Target: an effective hole mass of 0.24 mₑ, within 0.01 mₑ. Candidates: 10 crystals of space group I-4. Method: LDA in CP2K, one candidate per run.

From earlier calculations, the minimum direct gap is known for each candidate. The values are:

```
candidate   minimum direct gap (eV)
Si4GeC5                         2.1
Si4PbC5                         2.4
Si9Sn                           1.2
Si9Ge                           1.2
MgAg2GeSe4                      0.3
Mg2SiSnN4                       2.9
ZnGa2S4                         2.3
MgCdGe2P4                       1.4
ZnAlGaSe4                       1.8
Si4SnC5                         2.1
```

Among crystals of space group I-4, a larger minimum direct gap has mostly gone with a larger effective hole mass in earlier results. The search uses this as a guide. The first candidate is Si4GeC5. Its effective hole mass comes out as 0.49 mₑ. The result exceeds the target. Next comes MgCdGe2P4, whose minimum direct gap is smaller at 1.4 eV. Result: 0.24 mₑ. The crystal meets the criterion, so no further candidate is needed. Total: two runs.